Search for the thickness of a film with (10-10) faces that brings the mean nearest-neighbour distance of TaNb2N3 (R32) to 2.1064 Å, within 0.0030 Å. The values are calculated with PBE in the unnamed plane-wave code. The calculations can be done at 4.4, 5.9, 7.4 and 8.9 Å and at no other setting.

A first calculation at 7.4 Å yields 2.1475 Å. Too high. A single run cannot tell which way to go. The next run is at 4.4 Å: 2.1069 Å. The value 2.1069 Å at 4.4 Å is within tolerance. The search ends after two runs.